## Lattice parameter b of GaAlAs2 (Pmn2_1) as a function of share of As replaced by P

Target: a lattice parameter b of 7.764 Å for GaAlAs2 (Pmn2_1), within 0.020 Å. Variable: share of As replaced by P. Method: MACE-MPA-0+D3(BJ) in MACE. The set of possible settings is fixed. It consists of 0, 25, 50, 75 and 100 %.

At 100 %, the first run gives 7.687 Å. A value that is too low at an end setting leaves one direction open. The search takes that direction. 50 % gives 7.839 Å. Draw a straight line through the last two results. It meets the target at roughly 75 %. Next run: 75 %, giving 7.756 Å. The result is close enough to the target 7.764 Å. No further run is needed.